For Si2GeO6 (C2), the biaxial strain in the (001) plane giving a band gap of 4.25 eV within 0.01 eV is located with PBE calculations in VASP 6.6.1. Only 0, +1, +2 and +3 % are supported as settings for new runs.

The calculation at 0 % yields 4.36 eV. The opening run at the outermost setting gave too high a value. The search was accordingly continued on the only side left, with +1 %, for which 4.33 eV was obtained. Linear estimation from the last two runs gives about +3.7 %. The run is made at +3 %, the closest available, with the result 4.25 eV. The target of 4.25 eV is thus met within the tolerance, and the search is concluded after three runs.